### Screening crystals that contain cobalt by their volume per atom

We are looking for a crystal among 12 crystals that contain cobalt whose volume per atom is 11.24 Å³ to within 0.20 Å³. The volume per atom is calculated for one candidate after another, using PBEsol in Quantum ESPRESSO.

The mean atomic mass is already known for every candidate and is listed in the table below.

| candidate | mean atomic mass (u) |
|---|---|
| AlCoO3 (R-3) | 27 |
| Co3NiSiPb (P3m1) | 78 |
| Co3Au3Ru2 (P4mm) | 121 |
| HfCoNiSi2 (F222) | 70 |
| ZrCo6Si6 (P6/mmm) | 47 |
| Co3As (Pm-3n) | 63 |
| TiCoNiRu (F-43m) | 67 |
| CoSi2 (fluorite) | 38 |
| LiCoO2 (P6_3mc) | 24 |
| MnFe2Co2 (C2/m) | 57 |
| Co2AgIr (Pmmm) | 104 |
| Co2NiS4 (spinel) | 44 |

Among crystals that contain cobalt, earlier results show that the volume per atom is mostly larger when the mean atomic mass is higher. This guided which candidate we tried.

1. We start with Co3Au3Ru2. Its volume per atom is 13.83 Å³.
2. This is too high, so we next take a crystal with a lower mean atomic mass: Co3NiSiPb, whose mean atomic mass is 78 u. It gives 12.74 Å³.
3. Since we are above the target, we look for a lower mean atomic mass. For MnFe2Co2 it is 57 u, and the result is 11.00 Å³.
4. A straight line through the last two results puts the target at a mean atomic mass of about 60 u. Of the candidates left, Co3As comes nearest, with 63 u, and it gives 11.30 Å³.

This crystal is therefore the one we set out to find, with 11.24 Å³ as the target, and no further candidates needed checking.